## How I found the biaxial strain in the (100) plane for a chosen density in Ni3PdSi2Ge2 (Pm)

I searched for the biaxial strain in the (100) plane at which the density of Ni3PdSi2Ge2 (Pm) comes to 7.418 g/cm³, with a tolerance of 0.009 g/cm³, running PBEsol in GPAW. Runs are only possible at 0, +0.8, +1.6 and +2.4 %, so I'll stick to those.

First I tried 0 %. That gives 7.601 g/cm³. At this point the value is too high. Since stretching a crystal usually lowers its density, I moved to +1.6 %, which gave 7.471 g/cm³.

Fitting a straight line to the last two points puts the target near +2.25 %, so I ran the closest available setting, +2.4 %, and got 7.412 g/cm³. That is within the tolerance, so I stopped there.